The question addressed here is which of 15 crystals that contain sulfur reaches a band gap of 1.0 eV, allowing a deviation of 0.2 eV. Candidates were calculated singly with mTASK in VASP 6.6.1. Structural relaxation was carried out beforehand with PBEsol, and the resulting structures were used without further change.

The table below lists the mean atomic mass of each candidate, which is already known.

```
candidate     structure  mean atomic mass (u)
Li2ZnSiS4           I-4                 29.45
LaNbS4             C2/c                 60.01
Mg2Zn3CdS6         P31m                 45.79
CdZnS2             P3m1                 60.48
ZnS            P6_3/mmc                 48.72
ZnAlPS              R3m                 38.85
Zn3Al3AsP2S3         Cm                 42.51
GaAuS2            I-42d                 82.70
Na6SeS2          I4/mmm                 31.23
BaS3            P-42_1m                 58.38
Zn2Cu4SiGeS8         C2                 46.38
InAgS2             R-3m                 71.70
ZnAu2SiS4           I-4                 76.96
PbS           rock salt                119.63
ZnAlAsS             R3m                 49.84
```

Among crystals that contain sulfur, a higher mean atomic mass has in earlier results mostly gone together with a smaller band gap, and the search makes use of this.

1. The search begins with Li2ZnSiS4, which gives 5.3 eV.
2. The value lies above the target. GaAuS2, whose mean atomic mass is higher at 82.70 u, is therefore calculated next and gives 0.8 eV.

This crystal meets the target within the tolerance and is the one sought.